The aim here is to find the strain along [010] under uniaxial stress for which ZrTi3Si4 (Pm) has a volume per atom of 15.567 Å³, to within 0.009 Å³. Calculations were carried out with GPAW at the PBE level. Runs are available at -3, -2, -1 and 0 % and at no other settings.

The initial setting of 0 % results in 15.693 Å³. The current value is too high. As stretching a crystal usually gives it more volume, the appropriate next setting is -1 %, and this yields 15.630 Å³.

A straight line through the last two runs reaches the target at about -2.0 %. The nearest available setting is -2 %, which gives 15.569 Å³. With the target of 15.567 Å³ now matched within the tolerance, the search ends after three runs.